At which biaxial strain in the (001) plane does the volume per atom of Cd2Bi2S4IBr (Cm) reach 26.82 Å³, within 0.05 Å³? Calculations with r2SCAN in VASP answer this. Runs are available only at 0, +1.2, +2.4 and +3.6 %.

The run at 0 % comes first and gives 26.46 Å³. It is known that stretching a crystal usually gives it more volume. The value so far being too low, +1.2 % was chosen next and gave 26.80 Å³. The target of 26.82 Å³ is met within the tolerance, and the search is complete.